The task is to find which of 10 crystals that contain selenium has a density of 5.38 g/cm³, within 0.06 g/cm³. The density is calculated for one candidate at a time with vdW-DF3-opt2 in Quantum ESPRESSO 7.5. Known values of the mean atomic mass are available for all candidates and are given in the following table.

```
candidate                  mean atomic mass (u)
In2TeSe (Cm)                                109
HgCdSe2 (P-4m2)                             118
ZnCu2SiSe2S2 (C2)                            55
ZnAg2SiSe2S2 (C2)                            66
Ca3SnSe4 (Pm-3m)                             69
Zn2CdSe3 (Imm2)                              80
KNbSe3 (cubic perovskite)                    74
ZnSe (zinc blende)                           72
ZrTiSe4 (P2/m)                               76
Sn3Te2Se (P-3m1)                            115
```

The selection relies on a trend seen in earlier results for crystals that contain selenium: a higher mean atomic mass mostly accompanies a higher density.

The search begins with In2TeSe, which gives 5.51 g/cm³. As the result lies above the target, Zn2CdSe3 is chosen next for its lower mean atomic mass of 80 u. It yields 5.38 g/cm³. The result agrees with the target of 5.38 g/cm³ within the tolerance, and this crystal is therefore the one that was sought.